### Adjusting biaxial strain in the (110) plane to reach a target volume per atom in Zn2SeS (P-4m2)

For Zn2SeS (P-4m2), the biaxial strain in the (110) plane is varied until the volume per atom comes to 21.762 Å³ within 0.030 Å³, with each run calculated by Stillinger-Weber in LAMMPS. At present, the calculations can be carried out at -1.5, -0.75, 0, +0.75 and +1.5 % only.

At +0.75 %, the first result is 21.623 Å³. At present the value is too low. Physics tells us that stretching a crystal usually gives it more volume, so +1.5 % comes next. Its result is 21.766 Å³. Here the result falls within the tolerance around the target 21.762 Å³, and the search ends.